Here we have 9 crystals of space group I4/mmm. We want one whose Fermi velocity is 14.6 ×10⁵ m/s, give or take 0.1 ×10⁵ m/s. The runs use AM05 in SIESTA 5.4.2, one candidate at a time. The atomic positions and cells had been relaxed with PBEsol before these runs. For each candidate we already know the mean atomic mass:

```
candidate  mean atomic mass (u)
Co2NiAg                    71.1
RuSi2                      52.4
TiAu2                     147.3
Al                         27.0
Co2NiPt                    92.9
Co2Ni                      58.9
Ti2Pd                      67.4
Co2NiCu                    60.0
FeCo2Ni                    58.1
```

Among crystals of space group I4/mmm, a higher mean atomic mass mostly goes with a lower Fermi velocity. Earlier results show this. It guides our choice. We start with Co2Ni. The result is 3.0 ×10⁵ m/s. Too low. We need a lower mean atomic mass, so we take Al (27.0 u). It gives 14.6 ×10⁵ m/s. It is within the tolerance, so the search ends with this crystal.